At which strain along [110] under uniaxial stress does the minimum direct gap of SiC (zinc blende) come to 4.40 eV, within 0.01 eV? This is determined here with WC calculations carried out in FLEUR. The crystal structures were not relaxed with the method used for the properties but, in a preceding step, with PBEsol. Only the settings 0, +0.8, +1.6 and +2.4 % are available for the runs.

At 0 %, the first run gives a value of 4.48 eV.

The search began at one of the two extreme settings, and the value obtained there was too high. This leaves only the settings on a single side as options, and +0.8 % was run next. It gave 4.41 eV. This result lies close enough to the target, so no further runs are needed.